To identify the biaxial strain in the (100) plane giving a band gap of 1.115 eV (tolerance 0.010 eV) for Sb2Se3 (Pnma), we performed r2SCAN+D3(BJ) calculations in the unnamed code at several settings. Runs are available at -3, -2, -1 and 0 % and at no other settings.

A calculation at -3 % gives a value of 0.895 eV. An undershoot at the very first run, which used the outermost setting, leaves a single direction open. Moving one step in that direction, to -2 %, gives 1.020 eV. A straight line through the last two runs reaches the target at about -1.2 %. The nearest available setting is -1 %, which gives 1.096 eV. The previous step fell short of the target while moving the right way. The next setting, 0 %, gives 1.120 eV. This lies within the tolerance, and the search ends here.